A target density of 6.49 g/cm³, with a tolerance of 0.01 g/cm³, is set for Sr2HfNbO6 (P4/mmm). The required strain along [110] under uniaxial stress is located by calculations with PBE in SIESTA 5.4.2. Runs are possible only at the following settings: 0, +0.75, +1.5 and +2.25 %.

At +1.5 %, a value of 6.46 g/cm³ is obtained in the first run.

Because stretching a crystal usually lowers its density, and the value so far is too low, the search was moved to +0.75 %. A value of 6.49 g/cm³ was found. The tolerance is met, and the search is concluded after two runs.